**Matching a wanted minimum direct gap within sheets that contain indium**

Search over 14 sheets that contain indium for a minimum direct gap of 1.499 eV, within 0.050 eV. One r2SCAN+D3(BJ) calculation per candidate, run in the unnamed code.

Each candidate's mean nearest-neighbour distance is already known from earlier calculations, as listed below.

| candidate | form | mean nearest-neighbour distance (Å) |
|---|---|---|
| GaIn2Se3 | single layer | 2.5122 |
| In2TeSe | 2 layers | 2.7404 |
| ScInTeSe2 | single layer | 2.7553 |
| GaInSe2 | 3 layers | 2.5125 |
| In2Se3 | single layer | 2.5945 |
| Ga3InSe4 | 3 layers | 2.4728 |
| GaInTeSe | single layer | 2.6333 |
| Ga4In2SeS5 | 2 layers | 2.3894 |
| GaInTe2 | 3 layers | 2.6832 |
| GaIn3Se3S | 2 layers | 2.5217 |
| InTe | 2 layers | 2.8135 |
| InSbTe2Se | 2 layers | 2.9222 |
| InBiTe3 | single layer | 2.9984 |
| GaIn5Se6 | 2 layers | 2.5929 |

Earlier results for sheets that contain indium show that those with a larger mean nearest-neighbour distance mostly have a smaller minimum direct gap. This guides the choice of the next candidate. Run 1, GaIn2Se3: 2.251 eV. Above target. Next is InTe, with a larger mean nearest-neighbour distance of 2.8135 Å: 1.487 eV. This crystal meets the target within the tolerance. The search stops here.